## Biaxial strain in the (0001) plane as a control on the density of LuAlO3 (R3c)

Using PBEsol in VASP, we look for the biaxial strain in the (0001) plane that brings the density of LuAlO3 (R3c) to 8.21 g/cm³, allowing a tolerance of 0.01 g/cm³. Calculations are available only at the following settings: -0.8, 0, +0.8 and +1.6 %.

The search opens with a run at 0 %, which gives 8.28 g/cm³.

The current value is too high, and the physics offers a clear guide here: stretching a crystal usually lowers its density. Following this, the search turns to +1.6 %, where the value is 8.13 g/cm³.

A straight line through the last two runs reaches the target at about +0.75 %. The nearest available setting is +0.8 %, which gives 8.21 g/cm³.

The value falls within the tolerance, and the search stops here, having used three runs.